At which strain along [11-20] under uniaxial stress does the volume per atom of LiNbO3 (R3c) reach 10.816 Å³, within 0.004 Å³? This is determined by calculations with PBE in the unnamed plane-wave code. No settings other than -1.5, -1, -0.5 and 0 % can be run.

Run 1, at 0 %: 10.898 Å³. Result so far: too high. It is known that stretching a crystal usually gives it more volume. Accordingly, -0.5 % was run next and gave 10.870 Å³.

The last two runs, joined by a straight line, put the target near -1.46 %. At -1.5 %, the nearest available setting, 10.815 Å³ is obtained. The value is within the tolerance, and the search was stopped here, after three runs.